Finding the biaxial strain in the (110) plane at which NaAlSi (P4/nmm) reaches the wanted in-plane stress

The question was what biaxial strain in the (110) plane brings the in-plane stress of NaAlSi (P4/nmm) to 0.4 GPa, give or take 0.1 GPa. I searched for the answer with PBE in VASP 6.6.1. Of all the settings, only -1, -0.5, +0.5 and +1 % are open to me for runs.

At −0.5 %, the first result was −0.4 GPa. The last result was too low, and since more stretching needs more tensile stress, +0.5 % was the sensible next setting. That run gave 0.3 GPa. That falls within the tolerance, so I did not need further runs. It took two runs in all.